Goal: the share of Sr replaced by Ba at which the lattice parameter a of SrNbO3 (cubic perovskite) reaches 5.84 Å, within 0.01 Å. Calculations use MACE-MPA-0 in MACE. The available settings are 0, 33.3, 66.7 and 100 %. No others can be run.

The search starts at 33.3 %, which gives 5.80 Å.

Below target. With one point the trend is unknown, so 66.7 % is tried next. Result: 5.84 Å.

This is close enough. The search is complete after two runs.